### Adjusting the strain normal to the plane of InGaZnO4 (R3m) by varying the biaxial strain in the (11-20) plane

We look for the biaxial strain in the (11-20) plane that brings the strain normal to the plane of InGaZnO4 (R3m) to 1.46 % within 0.30 %, calculating with PET-OMat-S in UPET 0.3.1. We can perform runs at -3, -1.5, +1.5 and +3 %, but at no other settings.

We begin at -3 %, which yields 3.34 %. Because a crystal that is stretched in a plane usually gets thinner across it, a result that is too high tells us which side to search next. The protocol takes +1.5 % and obtains -1.43 %. From the last two results a linear estimate of -1.2 % follows. The nearest available setting to this is -1.5 %, which gives 1.57 %. That is within the tolerance, and no further run is needed.